We look for the share of Te replaced by Se that brings the formation energy of InBi2SbTe6 (Cm) to -0.2796 eV/atom, allowing a deviation of 0.0090 eV/atom. Each run uses PBE+D3(BJ) in GPAW. We are restricted to runs at 0, 33.3, 50, 83.3 and 100 %.

The first run, at 100 %, gives -0.3851 eV/atom. Next comes 83.3 %, which gives -0.3471 eV/atom. It is chosen because the first run, made at the extreme setting, gave a value that was too low, so only settings on the opposite side are left to try.

From a straight line through the two latest points, the target should be near 54 %. At 50 %, the nearest possible setting, we get -0.2807 eV/atom. The search is therefore complete after three runs, with the result within the tolerance.